**Screening crystals that contain aluminium for a given value of effective electron mass**

The effective electron mass of 10 crystals that contain aluminium is calculated one by one with WC in GPAW until one comes within 0.02 mₑ of 0.48 mₑ. The calculations start from structures that had been relaxed beforehand with PBE.

The following table lists the minimum direct gap of each candidate, taken from earlier calculations.

| candidate | minimum direct gap (eV) |
|---|---|
| BaHfAl2O6 (P4/mmm) | 2.44 |
| YAl2InN4 (Cm) | 1.73 |
| AlGaInP3 (P3m1) | 0.92 |
| HfAl2SnO6 (P4/mmm) | 2.17 |
| Al4Ga3As6P (Cm) | 1.10 |
| HfAl2GeO6 (P4/mmm) | 2.41 |
| NbAlC2 (P6_3mc) | 1.10 |
| AlGa3In2N6 (Cm) | 0.96 |
| AlGaBAs3 (C222_1) | 1.07 |
| LaYAl2O6 (I-42m) | 3.60 |

In earlier results for crystals that contain aluminium, a larger effective electron mass is mostly found together with a larger minimum direct gap. This helps in picking the next candidate.

AlGa3In2N6 is calculated first. Its effective electron mass is 0.12 mₑ. This is below the target, and BaHfAl2O6 is chosen next for its larger minimum direct gap of 2.44 eV. It yields 0.54 mₑ. The last two results, joined by a straight line, point to a minimum direct gap of about 2.23 eV. Running HfAl2SnO6 (2.17 eV), the nearest remaining, gives 0.47 mₑ. This crystal is the one that was looked for, and the search ends after three runs.